The question addressed here is what strain along [010] under uniaxial stress gives MnFe2CoNi8 (Pmm2) a uniaxial stress of −3.374 GPa, within 0.400 GPa. It is answered by a sequence of MEAM calculations in LAMMPS 22 Jul 2025. Calculations are available only at the following settings: -2.4, -1.2, +1.2 and +2.4 %.

Starting at −1.2 %, the value obtained is −2.061 GPa. So far the result is too high. It is known that more stretching needs more tensile stress. The search therefore moves to −2.4 %, which yields −4.118 GPa. Between the neighbouring settings −2.4 % and −1.2 % the result passes the target of −3.374 GPa, but neither setting comes within the tolerance. The setting −2.4 % gives the closest value, −4.118 GPa. Interpolating linearly, the target would be reached at roughly −2.0 %.